At which biaxial strain in the (0001) plane does LaPd2 (P6/mmm) have an in-plane stress of 3.74 GPa, to within 0.40 GPa? Calculations with PBEsol in GPAW are used to answer this. We can run the calculations at -2, -1, +1 and +2 %, and at no other settings.

The search begins at -2 %, which gives -4.16 GPa. Our value at this stage is too low, and more stretching needs more tensile stress. The next setting is therefore -1 %, with a result of -1.87 GPa. Following a linear estimate from the last two results, the target lies near +1.4 %, so the next run is at +1 %. It gives 1.82 GPa. A straight line through the last two runs reaches the target at about +2.0 %. The nearest available setting is +2 %, which gives 3.92 GPa. The search is complete after four runs, since the value meets the tolerance.